Screening crystals of space group I4/mmm for a specified Debye temperature

To find a crystal with a Debye temperature of 676 K, within 10 K, among 12 crystals of space group I4/mmm, the candidates are calculated successively with PET-OMAD-S in UPET 0.3.1.

The table below lists the mean nearest-neighbour distance of each candidate, taken from earlier calculations.

| candidate | mean nearest-neighbour distance (Å) |
|---|---|
| SnPb2SeS2 | 2.924 |
| Lu3InN4 | 2.315 |
| VRh8 | 2.616 |
| LaOs2Si2 | 2.560 |
| SrAg2Ge2 | 2.709 |
| HfTi2C3 | 2.131 |
| Ca4As2O | 2.548 |
| Ti2Zn5Rh | 2.660 |
| Hf2Au | 2.942 |
| Al2Pd3 | 2.549 |
| YRu2Ge2 | 2.572 |
| Ti2Zn5Ir | 2.661 |

In earlier results for crystals of space group I4/mmm, the mean nearest-neighbour distance and the Debye temperature mostly move in opposite directions, those with a larger mean nearest-neighbour distance having a lower Debye temperature. This serves as a guide to the choice.

For Ti2Zn5Rh, the first candidate, the calculation yields 312 K. To raise the result, the search moves to a smaller mean nearest-neighbour distance, selecting HfTi2C3 (2.131 Å). The value obtained is 676 K. This crystal thus satisfies the criterion, and the search ends here.